Goal: a volume per atom of 21.597 Å³ for CuAu3Sn4 (Pmma), within 0.005 Å³, by varying the strain along [001] under uniaxial stress. All runs use PBEsol in VASP. Only the settings 0, +1, +2 and +3 % are available for runs.

Run 1 at 0 %: 21.541 Å³. With the value too low, the search moves toward +2 % because stretching a crystal usually gives it more volume. That run gives 21.626 Å³. The linear estimate from the last two runs is about +1.3 %. The next run uses the nearest available setting, +1 %, and gives 21.594 Å³. With this result inside the tolerance, the search for 21.597 Å³ is complete.